**The strain along [010] under uniaxial stress at which Ga7InSe4S4 (Cm) reaches a target uniaxial stress**

For Ga7InSe4S4 (Cm), the strain along [010] under uniaxial stress is to be found at which the uniaxial stress comes to -1.78 GPa ± 0.20 GPa. Each setting is calculated with PBE+D3(BJ) in GPAW 26.7.0. The possible settings for a run are limited to -2, -1, +1 and +2 %, so the answer has to be found among these values.

A first calculation at -1 % returns -0.89 GPa. So far the result is too high. It is known that more stretching needs more tensile stress. The search therefore continues with -2 %, and the calculation returns -1.84 GPa. The target is reached at -2 %, where the calculation gives -1.84 GPa. In all, two runs were made. Interpolation between the calculated points suggests that -1.78 GPa is met exactly at about -1.94 %.